The task here is to find the biaxial strain in the (001) plane that brings the mean nearest-neighbour distance of IrO2 (rutile) to 1.978 Å, with a tolerance of 0.002 Å. The answer comes from calculations with SevenNet-0 using SevenNet. Calculations are available only at the following settings: -2.4, -1.2, 0, +1.2 and +2.4 %.

Our starting point is +2.4 %, which gives 2.003 Å. The value so far is too high. Since stretching a crystal usually moves its atoms apart, the next setting should lie on the side this indicates, so we try +1.2 %. It gives 1.993 Å. The direction was right, but the step was too small. A run further on, at 0 %, gives 1.983 Å. The last step went the right way but not far enough, so the next run is at −1.2 %, further on. It gives 1.974 Å. Neither −1.2 % nor 0 % reaches 1.978 Å within the tolerance, although the target lies between their results and no setting lies between them. We therefore report −1.2 %, with 1.974 Å, as the closest. Linear interpolation suggests the target would be met at about −0.7 %.

The table below lists all of these runs in the order in which they were made.

```
strain (%)  mean nearest-neighbour distance (Å)
2.4                                       2.003
1.2                                       1.993
0                                         1.983
−1.2                                      1.974
```